A target mean nearest-neighbour distance among crystals of space group I4mm

Using PBEsol in SIESTA 5.4.2, we calculate the mean nearest-neighbour distance of 10 crystals of space group I4mm one at a time until one comes to 1.858 Å, within 0.030 Å. The mean atomic mass is already known for every candidate and is listed below.

```
candidate	mean atomic mass (u)
TiWGe	101.45
LaAl3Pt	82.99
LuMgAlO4	41.46
VWO5	44.97
TaSbO5	54.67
La4Sn3PbO4	98.58
BaNi2SbAs	90.28
NbW3Si7Ge	76.14
ZrWO5	50.72
SrCdSi3	56.86
```

The choice is guided by what earlier results show for crystals of space group I4mm, namely that a higher mean atomic mass mostly comes with a larger mean nearest-neighbour distance.

We start with TaSbO5, whose mean nearest-neighbour distance comes out as 1.898 Å. The result lies above the target. We therefore move to ZrWO5, with a lower mean atomic mass of 50.72 u, and obtain 1.872 Å. So this crystal is the answer, matching 1.858 Å closely enough.